Worked problem: a target bulk modulus among crystals that contain niobium

Problem: which of 10 crystals that contain niobium has a bulk modulus of 12.86 GPa, within 1.00 GPa? The bulk modulus is calculated with PBE+D3(BJ) in VASP, one candidate at a time.

Given data: the volume per atom of every candidate, taken from earlier calculations.

| candidate | structure | volume per atom (Å³) |
|---|---|---|
| NbS2 | R3m | 18.49 |
| HfNbS4 | P2/m | 19.68 |
| KNbCl6 | F-43m | 29.50 |
| NbAlAs2Br2 | Pm | 23.66 |
| NbWSe2S2 | P3m1 | 19.22 |
| NbTeSe | P6_3mc | 23.49 |
| ScNbP2I2 | Pm | 26.77 |
| TaNbW2Se8 | P-6m2 | 20.56 |
| NbInP2Br2 | Pm | 24.73 |
| NbSbN2Cl2 | R3m | 17.34 |

To choose the next candidate, use the trend seen earlier for crystals that contain niobium: those with a larger volume per atom mostly have a lower bulk modulus.

The first candidate is NbTeSe, with a bulk modulus of 45.59 GPa. To bring the value down, ScNbP2I2 is taken next, since its volume per atom is larger (26.77 Å³). The result is 22.65 GPa. A straight line through the last two results puts the target at a volume per atom of about 28.17 Å³. Of the crystals left, KNbCl6 comes nearest (29.50 Å³) and gives 12.29 GPa. That matches the target of 12.86 GPa, and the search stops after three runs.